Setting the uniaxial stress of SrNbSbS6 (P312) by adjusting the strain along [0001] under uniaxial stress

Here I determine the strain along [0001] under uniaxial stress at which SrNbSbS6 (P312) reaches a uniaxial stress of −0.45 GPa, within 0.09 GPa, by calculation with LDA in the unnamed code. For the calculations, I am limited to -3, -1.5, +1.5 and +3 %.

I start at +1.5 %, which gives 0.45 GPa. The result is too high. I know that more stretching needs more tensile stress, so the next setting is −3 %. It gives −0.90 GPa. A linear estimate from the last two runs puts the target at about −1.5 %. I use the nearest setting, −1.5 %, and obtain −0.47 GPa. This satisfies the tolerance, so no further run is needed.